For Al2Au (antifluorite), the thickness of a film with (111) faces was sought at which the mean nearest-neighbour distance equalled 2.5983 Å to within 0.0020 Å. All runs used MACE-MPA-0 in MACE 0.3.16. Runs were possible only at 6.9, 10.4, 13.9 and 17.3 Å.

The starting point was 6.9 Å. The result was 2.5685 Å. The search started from an end setting, where the value was found to be too low. This left settings on one side only. 13.9 Å followed and yielded 2.5929 Å. The last step went the right way but not far enough, so the next run was at 17.3 Å. It gave 2.5988 Å. That value lay within the tolerance, and the search was closed.